**Ionisation energy as a selection criterion for films with (100) faces**

The task is to find, among 14 films with (100) faces, one with an ionisation energy of 8.4 eV to within 0.2 eV. Candidates are calculated one by one with r2SCAN in VASP 6.6.1. The geometries were taken from an earlier relaxation with PBEsol. The following table gives, for each candidate, the band gap as found in earlier calculations.

```json
[
  {"candidate": "Zn6Te5Se(100)", "crystal structure": "C2", "film": "6.4 Å", "band gap (eV)": 1.901},
  {"candidate": "Al4InAs2P3(100)", "crystal structure": "Imm2", "film": "6.0 Å", "band gap (eV)": 0.492},
  {"candidate": "TiO2(100)", "crystal structure": "rutile", "film": "4.6 Å", "band gap (eV)": 3.701},
  {"candidate": "La2Si3N4O3(100)", "crystal structure": "P-42_1m", "film": "7.8 Å", "band gap (eV)": 2.094},
  {"candidate": "In2BSb3(100)", "crystal structure": "Imm2", "film": "8.4 Å", "band gap (eV)": 0.361},
  {"candidate": "Sc2GeTe4(100)", "crystal structure": "I-4m2", "film": "14.6 Å", "band gap (eV)": 0.645},
  {"candidate": "ZrSiO4(100)", "crystal structure": "I-4m2", "film": "9.3 Å", "band gap (eV)": 3.254},
  {"candidate": "SnO2(100)", "crystal structure": "P4_2/mnm", "film": "7.2 Å", "band gap (eV)": 2.041},
  {"candidate": "SiO2(100)", "crystal structure": "Pna2_1", "film": "12.7 Å", "band gap (eV)": 2.943},
  {"candidate": "MgZnO2(100)", "crystal structure": "Pmmn", "film": "9.0 Å", "band gap (eV)": 1.358},
  {"candidate": "SiGe(100)", "crystal structure": "I-4m2", "film": "5.9 Å, H-capped", "band gap (eV)": 1.639},
  {"candidate": "WO3(100)", "crystal structure": "P4/ncc", "film": "13.2 Å", "band gap (eV)": 1.359},
  {"candidate": "ZnCd4Se2S3(100)", "crystal structure": "Imm2", "film": "8.2 Å", "band gap (eV)": 2.135},
  {"candidate": "AlGa4P5(100)", "crystal structure": "I-4m2", "film": "3.9 Å", "band gap (eV)": 2.197}
]
```

Among films with (100) faces, a larger band gap has mostly gone with a higher ionisation energy in earlier results, and the choice is guided by this.

SiO2(100) is taken first. Its ionisation energy is 7.2 eV.

The result falls short of the target. The next candidate is therefore TiO2(100), whose band gap is larger at 3.701 eV, and it yields 8.4 eV.

As the value meets the target of 8.4 eV within the tolerance, the search ends with this crystal.